## Matching a required volume per atom across crystals with the cubic perovskite structure that contain oxygen

The aim was to find, among 10 crystals with the cubic perovskite structure that contain oxygen, a crystal whose volume per atom equals 13.3 Å³ to within 0.1 Å³. Each candidate was calculated in turn using PW91 in Quantum ESPRESSO.

Below, the candidates are listed together with their previously known mean atomic mass.

| candidate | mean atomic mass (u) |
|---|---|
| BaSnO3 | 60.8 |
| RbBiO3 | 68.5 |
| KTaO3 | 53.6 |
| KBiO3 | 59.2 |
| TaAgO3 | 67.4 |
| NaNbO3 | 32.8 |
| CaHfO3 | 53.3 |
| GeSnO3 | 47.9 |
| LiTaO3 | 47.2 |
| NaTaO3 | 50.4 |

Among crystals with the cubic perovskite structure that contain oxygen, earlier results show that a higher mean atomic mass generally goes with a larger volume per atom. This trend guided the choice of candidates.

For the first candidate, NaNbO3, the calculation gave 12.6 Å³. Since the value was too low, GeSnO3 was calculated next, its mean atomic mass of 47.9 u being higher. The result was 13.3 Å³. As the value lies within the tolerance, this is the crystal sought, found after two runs.